Pressure needed for a given density in TaO2F (P4_2/mmc)

Calculations with PET-MAD-S 1.6, run in UPET, were used to find the pressure that brings the density of TaO2F (P4_2/mmc) to 6.54 g/cm³, allowing a deviation of 0.01 g/cm³. For this question the available runs cover 0, 1.5, 3, 4.5 and 6 GPa only.

A first calculation at 0 GPa returns 6.43 g/cm³.

The value so far is too low, and since pressure raises the density, the next setting to try is 3 GPa, which gives 6.53 g/cm³.

The value is close enough to the target of 6.54 g/cm³, which ends the search after two runs.